The question here is at which strain along [001] under uniaxial stress the band gap of ZrHf3O8 (Amm2) reaches 5.038 eV, within 0.010 eV. Calculations with r2SCAN in GPAW are used to answer it. Only the settings -2, -1, 0, +1 and +2 % can be used for the calculations.

Starting at 0 %, the calculation gives 4.987 eV. The value is below the target. With only one run it is not yet clear which direction raises it, so the next run is at +1 %, which gives 5.009 eV. The straight line through the last two points crosses the target at about +2.3 %. Running at +2 %, the closest available setting, gives 5.034 eV. This is within the tolerance, so the search ends here after three runs.